### Which biaxial strain in the (001) plane gives NaMgAs (P4/nmm) the density we want

Using PBE+D3(BJ) in SIESTA 5.4.2, we look for the biaxial strain in the (001) plane at which NaMgAs (P4/nmm) reaches a density of 2.962 g/cm³, allowing 0.010 g/cm³ either way. Runs can only be done at the following settings: -2.4, -1.2, 0, +1.2 and +2.4 %.

Starting at +1.2 %, we get 2.980 g/cm³.

Given that stretching a crystal usually lowers its density, and with the last value too high, the search moves on to +2.4 %. That run gives 2.932 g/cm³. The search ends without a match. The target of 2.962 g/cm³ lies between the results for +1.2 % and +2.4 %, which are neighbouring settings, but neither result is within the tolerance. The closest is +1.2 % with 2.980 g/cm³. A straight line between the two results would reach the target at about +1.6 %.